For Co5NiPd2 (P3m1), the goal is a density of states near the Fermi level of 1.073 states/eV per atom, with a tolerance of 0.005 states/eV per atom. The setting to vary is the biaxial strain in the (0001) plane, and each run is an LDA calculation in VASP. The available runs cover -3, -1.5, 0, +1.5 and +3 % and nothing in between.

At 0 %, the first calculation yields 1.008 states/eV per atom.

To see which way the value moves after a first result that is too low, we add a run at +1.5 % and obtain 1.037 states/eV per atom.

Treating the change between the last two runs as linear, we expect the target near +3.4 %. The run at +3 %, the nearest available, gives 1.076 states/eV per atom.

With the target reached within the tolerance, no further runs are needed. In total the search took three runs.